The goal is a density of 4.80 g/cm³ for BaLiAs (P-6m2), within 0.01 g/cm³. We change the pressure and calculate the density with LDA, using SIESTA. Only the settings 0, 0.5, 1 and 1.5 GPa can be used for the runs.

We start at 0 GPa. The result is 4.75 g/cm³.

The value so far is too low. Since pressure raises the density, we move to 0.5 GPa. It gives 4.80 g/cm³. This is within the tolerance, so the search ends.